**Screening of crystals of space group P-6m2 by Fermi velocity**

Calculations with AM05 in SIESTA were made, one candidate at a time, to find which of 10 crystals of space group P-6m2 had a Fermi velocity of 6.45 ×10⁵ m/s within 0.30 ×10⁵ m/s. Each candidate's volume per atom, known from previous calculations, is shown in the table below.

| candidate | volume per atom (Å³) |
|---|---|
| Cu2TeSe | 18.6 |
| TiMoN2 | 9.6 |
| TaMoN2 | 10.2 |
| Au3Sn | 19.0 |
| Cu2SeS | 15.6 |
| InCu2Sb | 18.6 |
| VMoN2 | 9.2 |
| NbMoN2 | 10.2 |
| BaAlSi | 27.0 |
| NbMoAs2 | 16.4 |

Previous results for crystals of space group P-6m2 indicated that the Fermi velocity mostly rose with the volume per atom, those with a larger volume per atom having a higher Fermi velocity. The search followed this.

1. First, Au3Sn was calculated: 11.80 ×10⁵ m/s.
2. Too high, so the search moved to a smaller volume per atom, choosing VMoN2 at 9.2 Å³. It gave 3.80 ×10⁵ m/s.
3. This was too low, so a crystal with a larger volume per atom came next: Cu2SeS, whose volume per atom was 15.6 Å³. It gave 4.66 ×10⁵ m/s.
4. The value was below the target. A larger volume per atom was needed, and Cu2TeSe, at 18.6 Å³, gave 6.45 ×10⁵ m/s.

That result was within the tolerance, and the search among the crystals ended with this one.